## Matching a target electron affinity within films that contain indium

From 16 films that contain indium, find one with an electron affinity of 5.085 eV, to within 0.070 eV. Candidates are calculated singly with PBEsol in Quantum ESPRESSO. The band gap of each candidate is known from earlier calculations:

```
candidate,crystal structure,film,band gap (eV)
AlInAs2(11-20),R3m,10.4 Å,0.8
In2PN(11-20),R3m,3.8 Å,1.5
Al2Ga2InP5(100),I-4m2,5.9 Å,0.2
GaInAsP(010),Pm,14.2 Å,0.9
GaIn4Sb5(100),Imm2,4.6 Å,1.0
Ga3In2P5(11-20),R3m,4.0 Å,1.8
GaIn2AsP2(100),Imm2,8.2 Å,1.1
AlIn4Sb3As2(010),Cm,4.5 Å,1.3
AlGaInAs3(010),Cm,8.2 Å,1.0
In2AsP(110),–,"8 Å, As at the surface",1.1
Sc2Al5In3N10(11-20),–,"8 Å, Sc at the surface",1.7
GaIn3N4(11-20),R3m,8.6 Å,0.5
Ga3InSbAs3(010),Cm,4.2 Å,1.4
Al2Ga2InAs5(11-20),R3m,8.1 Å,1.0
CaAlInO4(11-20),R3m,6.8 Å,2.1
GaIn4As3P2(11-20),R3m,8.4 Å,1.1
```

Earlier results for films that contain indium show that those with a larger band gap mostly have a smaller electron affinity. This guides the choice of the next candidate. Starting with Ga3In2P5(11-20), the result is 3.778 eV. That is too low, so a crystal with a smaller band gap comes next: AlInAs2(11-20), with a band gap of 0.8 eV. It gives 4.362 eV. Since the value is too low, the search moves to a smaller band gap. The choice is Al2Ga2InP5(100) (0.2 eV), which gives 5.132 eV. Here the crystal meets the target of 5.085 eV, and no further candidates need checking.